# Identifying a crystal with the target longitudinal speed of sound among crystals of four elements

Which of 12 crystals of four elements has a longitudinal speed of sound of 7.52 km/s within 0.20 km/s? The longitudinal speed of sound is calculated with PET-MAD-S 1.6 in UPET, one candidate at a time. The mean nearest-neighbour distance of each candidate, known from earlier calculations, is listed below.

```
candidate            mean nearest-neighbour distance (Å)
Cd8Te4SeS3 (P3m1)                                  2.636
Al5Ga3As4P4 (Cm)                                   2.365
K4GeCS6 (P-62m)                                    2.338
WMoSi2Ge2 (Amm2)                                   2.616
TiTl2As2S6 (P-3)                                   2.443
Zr4PdPt3Ge4 (P-43m)                                2.669
NbInSi2O8 (I-4m2)                                  1.704
Cs2Pb2Br3Cl3 (Pmmm)                                3.117
Ga2In2SbAs3 (Pm)                                   2.531
TaWMoSi6 (Fmm2)                                    2.605
TaMo2CN2 (P3m1)                                    2.181
CoPtSeO (R3m)                                      2.063
```

Since earlier results for crystals of four elements show that a larger mean nearest-neighbour distance mostly goes with a lower longitudinal speed of sound, the choice follows this trend.

The first candidate, Zr4PdPt3Ge4, gives 4.69 km/s. The value falls short of the target, so CoPtSeO, with a smaller mean nearest-neighbour distance of 2.063 Å, comes next and gives 4.94 km/s. A smaller mean nearest-neighbour distance should raise the result, so NbInSi2O8 (1.704 Å) is calculated next, giving 8.33 km/s. The search ended with no match. The guiding rule and the results so far place the mean nearest-neighbour distance of the wanted crystal between 1.704 Å and 2.063 Å. No untried candidate lies in this interval. Closest result: NbInSi2O8, with 8.33 km/s.